The goal is a density of 2.7 g/cm³, within 0.1 g/cm³, for Si2N2O (Cmc2_1). The setting to adjust is the share of Si replaced by Ge, and each run uses SevenNet-0 in SevenNet 0.13.0. Keep in mind that calculations are possible at 0, 25, 50, 75 and 100 % only.

A first calculation at 25 % yields 3.2 g/cm³. The value is too high. One run alone does not tell the direction, so we try 0 % next and get 2.7 g/cm³. With this, the result is within the tolerance and we stop after two runs.